## Determination of the share of Hf replaced by Zr at which Hf6CN5 (C2/m) attains a specified lattice parameter b

The share of Hf replaced by Zr at which the lattice parameter b of Hf6CN5 (C2/m) reaches 3.219 Å, within 0.003 Å, is sought. It is determined by calculations with PET-MAD-S 1.6 in UPET. Runs are limited to the following settings: 0, 16.7, 66.7, 83.3 and 100 %.

The search is begun at 66.7 %, where 3.244 Å is found. This is too high. Since one run does not show which direction to take, a second run is made at 100 %, giving 3.261 Å. The last two runs, joined by a straight line, put the target at roughly 18 %. The run is made at 16.7 %, the nearest available setting, and gives 3.219 Å. The result agrees with the target, 3.219 Å, to within the tolerance. The search is therefore stopped.